The mean nearest-neighbour distance of RuS2 (Pa-3) should reach 2.223 Å within 0.002 Å. The pressure is varied to find the point. Method: r2SCAN, program: the unnamed code. Calculations can be done for 0, 3, 6 and 9 GPa and for no other settings.

Starting point: 0 GPa. Result: 2.245 Å. The result is too high. From physics, pressure usually brings the atoms closer together. That points to 6 GPa as the next setting. 6 GPa gives 2.222 Å.

This lies within the tolerance. The search ends. Exactly 2.223 Å corresponds to about 5.74 GPa, interpolated between runs.